The task is to find which of 11 crystals of four elements has a bulk modulus of 181 GPa, within 10 GPa. The bulk modulus is calculated with SevenNet-l3i5 in SevenNet 0.13.0, one candidate at a time.

Earlier calculations give the volume per atom of every candidate. These values are collected in the following table.

| candidate | volume per atom (Å³) |
|---|---|
| Sr2MgB2S6 (C2/m) | 21.422 |
| MgZn2CdTe4 (Cm) | 32.450 |
| Mg2SiSnO6 (Cm) | 12.119 |
| HfIrRu2O8 (P2/m) | 11.304 |
| V4Co4Si3Ge (P-43m) | 13.620 |
| Al8Cu2PtRu (C2) | 15.481 |
| Zr3VMo2N6 (P3m1) | 11.193 |
| HfPbO2F2 (R3m) | 14.229 |
| V2W3C2N3 (Pm) | 9.889 |
| Ni6Ru2Si3Ge (Pm) | 11.985 |
| BaTaNO2 (P4/mmm) | 14.180 |

Within crystals of four elements, earlier results show a larger volume per atom mostly paired with a lower bulk modulus, and this is what guides the choice here.

For MgZn2CdTe4, the first candidate, the calculation gives a bulk modulus of 39 GPa.

Since the value is too low, the next candidate is Sr2MgB2S6, with a smaller volume per atom of 21.422 Å³. Its result is 39 GPa.

To bring the value up, we move to a smaller volume per atom and take Mg2SiSnO6, at 12.119 Å³. The calculation gives 85 GPa.

Too low. Following the rule of thumb, we choose Zr3VMo2N6, whose volume per atom of 11.193 Å³ is smaller, and find 295 GPa.

The result lies above the target. We therefore turn to a crystal with a larger volume per atom, namely Ni6Ru2Si3Ge (11.985 Å³), and obtain 185 GPa.

Since the result is within the tolerance, the search has found its crystal.